## Locating a crystal with a chosen minimum direct gap among crystals that contain hafnium

Our target is a minimum direct gap of 4.347 eV, within 0.080 eV, among 10 crystals that contain hafnium. Candidates are calculated one at a time with PBEsol in the unnamed plane-wave code. Each candidate's formation energy is already available from earlier calculations, and we list these values here.

```
candidate	structure	formation energy (eV/atom)
Lu2MgHfO6	R3	-3.381
KHf2BiO6	I-42m	-2.666
HfGe2SnO8	I-4	-2.151
Hf3GeO8	Cmmm	-3.016
ZrHf3O8	P-43m	-3.505
ScHfTaO6	P4_2nm	-3.330
HfTi2Pb3O9	Pmm2	-2.437
ZrHfTi2Se8	Pm	-1.138
ZrHfSi4N8	Pm	-1.150
HfSi2SnO8	P3m1	-2.398
```

Earlier results for crystals that contain hafnium show that those with a higher formation energy mostly have a smaller minimum direct gap, and we use this to guide the choice among them.

Calculating HfSi2SnO8 first, we find a minimum direct gap of 3.082 eV.

Being below the target, this calls for a candidate with a lower formation energy. ScHfTaO6, at -3.330 eV/atom, gives 3.523 eV.

To bring the result up, we pick a crystal with a lower formation energy, namely ZrHf3O8 (-3.505 eV/atom), and obtain 4.326 eV.

ZrHf3O8 gives 4.326 eV, close enough to 4.347 eV, and is the answer after three runs.